## Finding the right thickness of a film with (11-20) faces for a chosen minimum direct gap in AlInSbAs (P3m1)

We want the thickness of a film with (11-20) faces at which AlInSbAs (P3m1) has a minimum direct gap of 0.753 eV, to within 0.060 eV, and we find it with PBEsol calculations in VASP 6.6.1. The possible settings are 4.3, 8.6, 13 and 17.3 Å. Runs at other values are not an option.

The search opens at 17.3 Å, with a result of 0.557 eV. The opening run sat at one end of the range of settings, and its value was too low. With only one direction left to explore, we move to 13 Å, which produces 0.776 eV. With this result inside the tolerance, the search is complete after two runs.